Find the strain along [001] under uniaxial stress for which the mean nearest-neighbour distance of TaNb3CN3 (Pmm2) equals 2.218 Å, within 0.001 Å. The calculations use PET-OMAD-S and run in UPET 0.3.1. The runs can be done at -1, -0.5, 0, +0.5 and +1 %. No other settings are possible.

The first setting is -0.5 %. The value there is 2.209 Å. The value so far is too low. We know that stretching a crystal usually moves its atoms apart. So the next setting is 0 %, on the side this points to. It gives 2.212 Å. A straight line through the last two runs reaches the target at about +1.00 %. The nearest setting available is +1 %. It gives 2.218 Å. This value is close enough to the target of 2.218 Å. The search stops here.